For Mn3Al6CoCu2 (P4/mmm), the question is which pressure gives a lattice parameter a of 2.811 Å, within 0.003 Å. Calculations with SevenNet-0, run in SevenNet, are used to answer it. Calculations are available only at the following settings: 0, 5, 10 and 20 GPa.

The first run, at 0 GPa, gives 2.829 Å. The value so far is too high. Since pressure usually shortens the lattice parameters, the next setting to try is 10 GPa, which gives 2.810 Å. Since this lies within the tolerance, the search is finished. For reference, interpolating between the runs gives about 9.47 GPa as the setting for exactly 2.811 Å.